Search over biaxial strain in the (0001) plane for a target density of Ge2C3 (R3m)

The question is which biaxial strain in the (0001) plane brings the density of Ge2C3 (R3m) to 5.67 g/cm³ within 0.01 g/cm³. It is answered by runs with r2SCAN+rVV10 in VASP 6.6.1. The available settings are limited to -2.25, -1.5, -0.75 and 0 %.

The search starts at 0 %. The result is 5.40 g/cm³.

So far the value is too low. It is known that stretching a crystal usually lowers its density. This points to −1.5 % as the next setting. The result is 5.57 g/cm³.

A linear estimate from the last two runs puts the target at about −2.38 %. The closest setting on offer is −2.25 %. It gives 5.67 g/cm³.

This lies within the tolerance. The search ends after three runs.